We seek, among 9 crystals of space group P2/m that contain sulfur, one with a Young's modulus of 57.38 GPa (tolerance 1.00 GPa). Candidates are calculated one by one with PET-OMat-S+D3(BJ) in UPET. We begin with the formation energy of each candidate, known from earlier calculations.

| candidate | formation energy (eV/atom) |
|---|---|
| ZrHf2TiS8 | -1.6109 |
| Ga4TeSe2S | -0.5104 |
| ZrSnS4 | -1.0462 |
| HfPtS4 | -1.0058 |
| GeSnS4 | -0.4315 |
| Sb4Se3S3 | -0.3075 |
| PtSnS4 | -0.5251 |
| ZrSn3S8 | -0.7964 |
| Ca2Mg4Se3S3 | -1.6655 |

We are guided by earlier results for crystals of space group P2/m that contain sulfur: where the formation energy is higher, the Young's modulus is mostly lower. Candidate 1 is ZrHf2TiS8, with a Young's modulus of 72.74 GPa. Too high, so ZrSnS4 is tried next, with its higher formation energy of -1.0462 eV/atom. Result: 57.35 GPa. That is close enough to the target, so this crystal is the answer.